For MnZnSe2 (C2/m), the mean nearest-neighbour distance depends on the biaxial strain in the (001) plane. This search finds the biaxial strain in the (001) plane that gives a mean nearest-neighbour distance of 2.625 Å, within 0.002 Å. The calculations are done with PBEsol in GPAW 26.7.0. Runs are possible only at the following settings: -2, -1, 0, +1 and +2 %.

Run one uses 0 %. It yields 2.648 Å. The value so far is too high. Since stretching a crystal usually moves its atoms apart, the next setting is taken from the side this points to. That setting is -1 %. It gives 2.638 Å. The linear estimate through the two latest points is -2.3 %. Rounded to an available setting, this is -2 %. The calculation there gives 2.625 Å. The result is close enough to the target. The search finishes after three runs.